### On the pressure required for a given density of Ge2SnTe3 (I4/mmm)

This problem asks for the pressure that brings the density of Ge2SnTe3 (I4/mmm) to 6.867 g/cm³, within 0.030 g/cm³. Each run is a PBEsol calculation in GPAW. Only the settings 0, 1.5, 3, 4.5 and 6 GPa are available for the runs.

Starting at 6 GPa, the calculation gives 7.159 g/cm³. The current value is too high. It is known that pressure raises the density, so the search continues with 3 GPa, which yields 6.856 g/cm³. This result is acceptable within the tolerance, which ends the search. An interpolation between the runs places the exact value of 6.867 g/cm³ at about 3.11 GPa.